# Log: screening crystals of space group I-4m2 by elastic constant C11

Target: an elastic constant C11 of 109.2 GPa, within 20.0 GPa, among 13 crystals of space group I-4m2. Calculations are r2SCAN in the unnamed plane-wave code, one candidate per run.

Listing the mean nearest-neighbour distance of each candidate, taken from calculations done before:

```
candidate	mean nearest-neighbour distance (Å)
LiIn2BiSe2	2.65
CaCoNiGe2	2.50
Zn5Se2S3	2.37
Si4SnC5	1.92
TiWC	2.05
TiMoC	2.04
AlGa2P3	2.36
HfTi2TaN4	2.16
LuNbSiGeO8	1.76
Si2Ge3C	2.24
Mg2Cd3Te5	2.81
In2AgBiSe2	2.70
In5As2P3	2.58
```

I go by a trend among crystals of space group I-4m2: a larger mean nearest-neighbour distance usually comes with a lower elastic constant C11.

Starting with LiIn2BiSe2, I get an elastic constant C11 of 66.8 GPa. That falls short, so I went to a smaller mean nearest-neighbour distance with In5As2P3 (2.58 Å): 113.7 GPa. Good enough: this crystal meets the target, and it took two runs.